## The strain along [010] under uniaxial stress that gives ScTaO4 (Cmmm) a chosen density

The target is a density of 6.58 g/cm³ for ScTaO4 (Cmmm), within 0.01 g/cm³. The setting to vary is strain along [010] under uniaxial stress. Each run uses SevenNet-0 in SevenNet 0.13.0. The settings at which a calculation may be performed are restricted to -2, -1, 0, +1 and +2 %.

The first run is at 0 %. It gives 6.55 g/cm³. So far the result was too low. It is known that stretching a crystal usually lowers its density. That pointed to -2 % as the next setting. The run gave 6.64 g/cm³. Draw a straight line through the last two results. It meets the target near -0.7 %. The closest setting is -1 %, which gives 6.60 g/cm³. Between -1 % and 0 % there is no other setting. The target, 6.58 g/cm³, falls between their results. Neither is close enough. The best result is 6.60 g/cm³, from -1 %. Interpolating linearly gives an estimate of about -0.6 %.